The goal is the strain along [001] under uniaxial stress that brings the density of HfTiN (Cmmm) to 9.482 g/cm³, with a tolerance of 0.009 g/cm³. The runs use PET-OMat-S in UPET. The search is limited to the settings 0, +1.2, +2.4 and +3.6 %.

We start at 0 % and obtain 9.539 g/cm³. The current result is too high, and stretching a crystal usually lowers its density. The next run therefore uses +2.4 % and yields 9.421 g/cm³. The last two runs, joined by a straight line, point to roughly +1.2 %. At +1.2 %, the nearest available setting, the result is 9.479 g/cm³. This value falls within the tolerance, and the search concludes.